## Which pressure brings YTaO4 (P-4m2) to the set band gap

For YTaO4 (P-4m2), the pressure is varied until the band gap is 2.308 eV within 0.006 eV. Each run is a PBEsol calculation in GPAW. Possible settings: 0, 3, 6 and 12 GPa only.

The first run, at 12 GPa, gives 2.175 eV. The first run used an extreme setting and gave a value that is too low, so only settings on one side remain. Next is 6 GPa, which gives 2.256 eV. By a straight line through the last two points, the target lies at about 2.1 GPa. The run at 3 GPa, the closest setting available, gives 2.282 eV. A straight line through the last two runs reaches the target at about 0.0 GPa. The nearest available setting is 0 GPa, which gives 2.304 eV. Target reached within the tolerance after four runs, so no further runs are needed.